# Target volume per atom among crystals that contain phosphorus

Goal: a volume per atom of 25.418 Å³, within 0.500 Å³, among 15 crystals that contain phosphorus. One candidate per run, calculated with PBEsol in the unnamed plane-wave code.

The mean atomic mass is available for all candidates beforehand:

```
candidate,structure,mean atomic mass (u)
InTlPN,R3m,91.0
Al2GaB3P6,P3m1,28.5
Zr3Si3P8,P-6,43.3
In3As2P,Imm2,87.5
Ta2NbP3,P-62c,91.3
GaIn3As2P2,Pm,78.2
In2SbP,P-4m2,95.6
In2BP3,P3m1,55.6
GaSbP2,Ima2,63.4
Zn2Si2As3P,C2,55.3
MgPbAsP,I2_12_12_1,84.4
Al2GaInP4,Pmm2,45.3
Mn3WAs2P2,Pm,70.1
CaZnNiP2,I-4m2,45.2
Al5InSbAs4P,Cm,58.5
```

Earlier results for crystals that contain phosphorus indicate that those with a higher mean atomic mass mostly have a larger volume per atom, and the search uses this.

The search starts with Zn2Si2As3P, whose volume per atom comes out as 20.602 Å³. To raise the result, GaIn3As2P2 is tried, with a higher mean atomic mass of 78.2 u. It gives 25.282 Å³. The target is met by GaIn3As2P2 with 25.282 Å³, after two runs.